### Looking through crystals that contain cobalt for a target value of mean nearest-neighbour distance

Using UPET with PET-MAD-S 1.6, candidates among 13 crystals that contain cobalt are calculated one by one until one has a mean nearest-neighbour distance of 2.5373 Å, within 0.0200 Å. Listed below is the mean atomic mass of every candidate, known in advance.

```
candidate          mean atomic mass (u)
Al5Co2 (P6_3/mmc)                  36.1
CoAuAs2 (P-3m1)                   101.4
CoAgO2 (R-3m)                      49.7
CoCu5Sn2 (Pmm2)                    76.8
Co3NiSi8 (Pm-3m)                   38.3
TiCoNiSi6 (P3m1)                   37.1
CoNi2RuSi8 (R3m)                   41.8
CoNi4Cu5 (P-6m2)                   61.1
Co2C (Pnnm)                        43.3
CoNiSiGe (P2_1)                    54.6
CoSbS3 (P4mm)                      55.4
Zn2CoAg (P4/mmm)                   74.4
Co2NiS4 (spinel)                   43.5
```

Guide for the choice: in earlier results for crystals that contain cobalt, mean atomic mass and mean nearest-neighbour distance mostly rise together.

First candidate: CoNi2RuSi8, with a mean nearest-neighbour distance of 2.3151 Å. To bring the value up, CoNi4Cu5 is chosen (mean atomic mass 61.1 u, higher). Result: 2.4657 Å. On a linear estimate, the required mean atomic mass is about 70.3 u. The nearest remaining crystal, Zn2CoAg with 74.4 u, gives 2.5386 Å. Close enough to 2.5373 Å, so this crystal is the answer. Stopped after three runs.